G0W0@PBE calculations in VASP, one candidate at a time, seek a band gap of 3.052 eV (within 0.200 eV) among 11 crystals that contain nitrogen. Structures had been relaxed with rev-vdW-DF2 before these calculations.

Known mean atomic mass of the candidates:

```
candidate    structure  mean atomic mass (u)
B3SbN2            P31m                  30.4
GaN        zinc blende                  41.9
ScBN2             P3m1                  20.9
GaB3As2N2         Pmm2                  35.0
AlBN2               Pm                  16.5
GaN              P-6m2                  41.9
YGa2BN4           P3m1                  36.9
ZnPbNCl           P3m1                  80.5
AuBiNF            P3m1                 109.7
BN            wurtzite                  12.4
BN                 R3m                  12.4
```

Earlier results for crystals that contain nitrogen show that a higher mean atomic mass mostly goes with a smaller band gap. This guides the choice among the candidates.

The first candidate is GaN (zinc blende), with a band gap of 2.772 eV.

This is too low, so a crystal with a lower mean atomic mass comes next: GaB3As2N2, with 35.0 u. It gives 0.835 eV.

The result for GaB3As2N2 moved away from the target, against the rule of thumb, so mean atomic mass is not all that counts. The search goes on. Since the value is too low, the search moves to a lower mean atomic mass: BN (wurtzite) (12.4 u), giving 6.731 eV.

The last two results, joined by a straight line, reach the target at a mean atomic mass of about 26.5 u. Of the remaining crystals, B3SbN2 with 30.4 u is closest. It gives 1.861 eV.

By a straight line through the last two results, the target lies at a mean atomic mass of about 26.0 u. ScBN2 (20.9 u) is nearest and yields 3.190 eV.

With the result inside the tolerance of the target, this crystal is the one sought. The search took five runs.